The goal is a volume per atom of 13.90 Å³ for SiO2 (P6_222), within 0.02 Å³, by adjusting the biaxial strain in the (10-10) plane. The runs below were done with PBEsol in VASP. The set of settings is fixed at -0.75, 0, +0.75 and +1.5 %, and runs outside that set are not possible.

A first run at 0 % comes out at 13.86 Å³. So far the result is too low, and because stretching a crystal usually gives it more volume, the search moves to +0.75 %. That run gives 13.96 Å³. The search ends without a match. Settings 0 % and +0.75 % are neighbours, and their results bracket 13.90 Å³, yet both fall outside the tolerance. Of the two, 0 % comes closest at 13.86 Å³. Interpolating linearly between them puts the target at roughly +0.30 %.